The question was at which pressure the lattice parameter c of Ta3NbRu4 (Pmmm) reached 6.74 Å, within 0.01 Å. It was answered with r2SCAN calculations in VASP. Runs were available for 0, 1.5, 3 and 6 GPa, and only for these.

A first run was made at 3 GPa. It gave 6.77 Å.

It is known that pressure usually shortens the lattice parameters. With the value too high, 6 GPa was chosen next and gave 6.74 Å.

The result lay within the tolerance of the target, so no further runs were made.